### NaZn2Ge2 (I4/mmm): adjusting strain along [001] under uniaxial stress to reach a target density

This search concerns NaZn2Ge2 (I4/mmm): which strain along [001] under uniaxial stress gives a density of 5.367 g/cm³, within 0.005 g/cm³? Each run is a PBEsol calculation in the unnamed plane-wave code. Only the settings -2, -1, 0, +1 and +2 % are available, so the search is limited to these values.

Run one is at +2 %. It gives 5.266 g/cm³.

Our value is too low, and stretching a crystal usually lowers its density. The search therefore moves to +1 %, where we get 5.295 g/cm³.

This moved in the right direction, though not far enough. The next run is further on, at 0 %, and gives 5.323 g/cm³.

A straight line through the last two runs reaches the target at about −1.6 %. The nearest available setting is −2 %, which gives 5.370 g/cm³.

That meets the target: at −2 % the value is 5.370 g/cm³. This took four runs.

The runs described above are summarized below in the order they were performed.

| strain (%) | density (g/cm³) |
|---|---|
| 2 | 5.266 |
| 1 | 5.295 |
| 0 | 5.323 |
| −2 | 5.370 |